Aim of this series: pick out, from 12 films that contain gold, a crystal with an electron affinity of 3.11 eV within 0.06 eV, calculating one candidate at a time with PBE in VASP.

For each candidate the mean nearest-neighbour distance had been calculated before. The table gives these values.

| candidate | crystal structure | film | mean nearest-neighbour distance (Å) |
|---|---|---|---|
| GaAuAsP(11-20) | R3m | 5.8 Å | 2.40 |
| InAuAsCl(100) | Pmn2_1 | 4.1 Å | 2.52 |
| Cd2AgAuSb2(11-20) | R3m | 4.7 Å | 2.78 |
| InAuTe2(11-20) | P3m1 | 6.9 Å | 2.76 |
| CsNaAu2(110) | P4/mmm | 5.6 Å | 3.15 |
| Cs3RbAg2Au6Se6(010) | – | 11 Å, Ag at the surface | 2.69 |
| LuAuSn(110) | half-Heusler | 4.7 Å | 2.79 |
| AlAuO2(11-20) | P6_3/mmc | 4.4 Å | 1.88 |
| InAuTeSe(11-20) | R3m | 4.5 Å | 2.61 |
| AlAuC2N4(010) | C2/m | 4.8 Å | 1.42 |
| Au2O3(010) | Fdd2 | 13.0 Å | 1.99 |
| SrAuBi(11-20) | P6_3/mmc | 4.9 Å | 2.91 |

For films that contain gold, earlier results showed mean nearest-neighbour distance and electron affinity moving in opposite directions: where the mean nearest-neighbour distance was larger, the electron affinity was mostly smaller. The candidates were chosen accordingly.

First candidate: Cs3RbAg2Au6Se6(010). Its electron affinity came out as 3.55 eV.

Result too high. Moved to a larger mean nearest-neighbour distance with SrAuBi(11-20) (2.91 Å): 3.12 eV.

That matched the target of 3.11 eV within the tolerance, and the search among crystals stopped here.